This study searches for the biaxial strain in the (11-20) plane that brings the volume per atom of AlInAs2 (P3m1) to 25.204 Å³, to within 0.050 Å³, using HSE06 calculations in VASP 6.6.1. Only the settings -3, -2, -1 and 0 % were available for the runs.

At −2 %, the first calculation gives a value of 24.870 Å³.

At this point the result is too low. It is known that stretching a crystal usually gives it more volume. This points the search toward −1 %, where the value is 25.184 Å³.

That value is close enough to the target of 25.204 Å³, and no further runs are needed.